I wanted to find the biaxial strain in the (0001) plane at which ScAlGaInO6 (R3) had a strain normal to the plane of 2.44 %, to within 0.20 %, and ran PBE calculations in VASP to find it. Runs were possible at -3, -1.5, +1.5 and +3 % and at no other settings.

Starting at +1.5 %, I got -1.09 %.

With the result too low, I used the fact that a crystal that is stretched in a plane usually gets thinner across it to pick the side of the next step. -3 % gave 2.39 %.

The result was within the tolerance, which ended the search after two runs.